Maximum zone-centre phonon frequency without LO shift of GaAlAs2 (P-4m2) as a function of biaxial strain in the (110) plane

At what biaxial strain in the (110) plane does the maximum zone-centre phonon frequency without LO shift of GaAlAs2 (P-4m2) reach 359.44 cm⁻¹, within 0.60 cm⁻¹? Calculations with PBEsol in GPAW are used to answer this. The available settings are limited to -1.2, 0, +1.2 and +2.4 %.

The first run, at 0 %, gives 367.16 cm⁻¹.

This is too high, and one run does not show in which direction to go, so a second run is made at +2.4 %. It gives 359.16 cm⁻¹. The target value 359.44 cm⁻¹ is reached within the tolerance, which ends the search.